**Finding the biaxial strain in the (0001) plane that gives Ti6CrAlC4 (P-6m2) the maximum atomic spin moment I want**

To find the biaxial strain in the (0001) plane at which Ti6CrAlC4 (P-6m2) has a maximum atomic spin moment of 2.61 μB (within 0.01 μB), I ran a series of PBE calculations with SIESTA 5.4.2. Keep in mind that the available settings are limited to -0.5, 0, +0.5 and +1 %.

The first run, at 0 %, gives 2.64 μB. The value is above the target. With only one run there is no way to know which direction helps, so a second calculation at +0.5 % follows and yields 2.68 μB. From a straight line through the last two runs, the target should be met at around -0.38 %. The closest setting is -0.5 %, and it gives 2.61 μB. That is within the tolerance of the target, so the search stops here.

Putting the runs together in the order they were made gives the following table.

| strain (%) | max. spin moment of an atom (μB) |
|---|---|
| 0 | 2.64 |
| 0.5 | 2.68 |
| -0.5 | 2.61 |